A target Young's modulus among crystals that contain indium

The search covers 8 crystals that contain indium. For each candidate, MACE calculates the Young's modulus with MACE-MPA-0+D3(BJ). The target is 103.1 GPa, with a tolerance of 3.0 GPa. Each candidate has a mean nearest-neighbour distance from earlier calculations. These values are collected in the following table.

```
candidate,mean nearest-neighbour distance (Å)
ScGaIn2As4 (P3m1),2.58
ScInN2 (Fd-3m),2.26
LiInBi4Sb4Te14 (P2/m),3.02
AlGa3In2As6 (C222),2.50
AlGaInSb3 (P3m1),2.68
Ga3In5Se8 (P3m1),2.60
LaIn2SbO6 (P-3m1),2.18
GaInP2 (P3m1),2.41
```

For crystals that contain indium, earlier results show a trend. Where the mean nearest-neighbour distance is larger, the Young's modulus is mostly lower. The choice of candidates follows this trend.

1. The first candidate is ScGaIn2As4. Its Young's modulus comes out as 41.4 GPa.
2. Since the value is too low, the next crystal needs a smaller mean nearest-neighbour distance. GaInP2 has a mean nearest-neighbour distance of 2.41 Å. Its calculated value is 85.7 GPa.
3. The linear estimate through the last two points is a mean nearest-neighbour distance of about 2.34 Å. No remaining candidate matches it exactly. ScInN2 is nearest, at 2.26 Å, and gives 283.1 GPa.

The search ends without a match. The results so far and the search rule place the wanted mean nearest-neighbour distance between 2.26 Å and 2.41 Å. None of the untried candidates has a value in that range. The closest result was for GaInP2, with 85.7 GPa.